Finding the pressure that gives Sc3GaO6 (R3) the right volume per atom

Calculations with LDA in VASP 6.6.1 are used to track down the pressure at which the volume per atom of Sc3GaO6 (R3) comes to 10.62 Å³, allowing a margin of 0.03 Å³. Runs are available at 0, 4, 8 and 12 GPa and at no other settings.

Starting at 0 GPa, the calculation returns 10.80 Å³. It is known that pressure lowers the volume per atom. Since the value found so far is too high, the search shifts accordingly to 4 GPa, where the result is 10.60 Å³.

The result sits close enough to the target to count as a hit, and the search finishes after two runs. Judging by interpolation between the runs, exactly 10.62 Å³ lies at around 3.60 GPa.